**Finding the biaxial strain in the (010) plane that gives GaB3P2N2 (Imm2) a target mean nearest-neighbour distance**

The mean nearest-neighbour distance of GaB3P2N2 (Imm2) depends on the biaxial strain in the (010) plane, and GFN1-xTB runs in tblite are used to find where it reaches 1.7340 Å, within 0.0009 Å. Calculations can be performed at -0.8, 0, +0.8 and +1.6 % only.

At 0 %, the first run yields 1.7284 Å. +1.6 % is chosen next because the value is too low and stretching a crystal usually moves its atoms apart. The calculation returns 1.7397 Å. The linear estimate from the last two runs is about +0.79 %. The run at +0.8 %, the closest available setting, gives 1.7341 Å. This value is close enough to the target, and the search stops here.